# Finding the strain along [0001] under uniaxial stress that gives AlGaPN (P3m1) a chosen minimum optical phonon frequency

The task is to find the strain along [0001] under uniaxial stress at which the minimum optical phonon frequency of AlGaPN (P3m1) reaches 128.49 cm⁻¹, within 0.60 cm⁻¹. We answer this with PET-OMat-S calculations in UPET 0.3.1. In this workflow the setting can take the values 0, +1, +2 and +3 % and nothing in between.

Our first setting is 0 %. The result is 121.90 cm⁻¹.
The first run used the setting at one end of the available range, and its result was too low. That leaves only the settings on one side, so the workflow moves on to +1 %, which gives 125.88 cm⁻¹.
A linear estimate based on the last two runs points to about +1.7 %. At +2 %, the closest setting available, we obtain 128.31 cm⁻¹.
This meets the target within the tolerance, and the search is complete after three runs.

The following table gives each run from the steps above, in the order in which they were made.

```
strain (%)  min. optical phonon at Γ (cm⁻¹)
0                                    121.90
1                                    125.88
2                                    128.31
```